Problem: 10 crystals that contain zinc are candidates for an elastic constant C33 of 97.2 GPa, within 6.0 GPa. We calculate them one by one with MACE-MPA-0+D3(BJ) in MACE 0.3.16.

Below, volume per atom for each candidate, taken from earlier calculations.

| candidate | volume per atom (Å³) |
|---|---|
| ZnSe (wurtzite) | 22.920 |
| ZnO (wurtzite) | 12.155 |
| ZnSnTe2 (R3m) | 31.591 |
| ZnTe (wurtzite) | 28.698 |
| Zn3Hg3Te5Se (P3m1) | 30.856 |
| ZnS (wurtzite) | 19.533 |
| Mg3ZnSi2O8 (P-3m1) | 10.580 |
| ZnSnO3 (R3m) | 12.080 |
| Cs2ZnS2O6 (R-3m) | 17.163 |
| Mg2ZnTe2S (P3m1) | 28.522 |

Use the trend found earlier for crystals that contain zinc: a larger volume per atom mostly means a lower elastic constant C33.

The first candidate is ZnSnO3, with an elastic constant C33 of 177.2 GPa. To bring the value down, we choose a larger volume per atom. ZnS has 19.533 Å³ and gives 142.3 GPa. The last two results, on a straight line, meet the target at a volume per atom of about 29.164 Å³. Nearest among those left: ZnTe, 28.698 Å³, giving 97.5 GPa. Its value matches 97.2 GPa within the tolerance, so this is the crystal looked for.